The question here is which pressure brings the minimum direct gap of CaSe (rock salt) to 4.562 eV, within 0.010 eV. We answer it with G0W0@PBE calculations in VASP. Before these calculations, the structures had been relaxed with PBEsol. Only 0, 1.5, 3 and 6 GPa are available as settings for the runs.

To begin with, a run at 0 GPa gives 4.628 eV. The opening run sat at one end of the range of settings, and its value was too high. With only one direction left to explore, we move to 1.5 GPa, which produces 4.555 eV. That is close enough, and the search ends.